# Au (fcc) and pressure: a step-by-step search for a wanted Grüneisen parameter

The task is to find the pressure at which Au (fcc) has a Grüneisen parameter of 3.00, give or take 0.01. We use PBEsol in VASP and try one setting after another. Only 0, 1.5, 3, 4.5 and 6 GPa are available as settings for the runs, and any answer must be chosen from among them.

We begin with a first run at 1.5 GPa, which gives 3.13. So far the result is too high. With only one point we do not know which way the setting should move, so a second run at 0 GPa follows, giving 3.19. A straight line through the last two runs reaches the target at about 4.7 GPa. The nearest setting available is 4.5 GPa, and it gives 3.00. The result lies within the tolerance, which means the search is finished. Reaching 3.00 took three runs.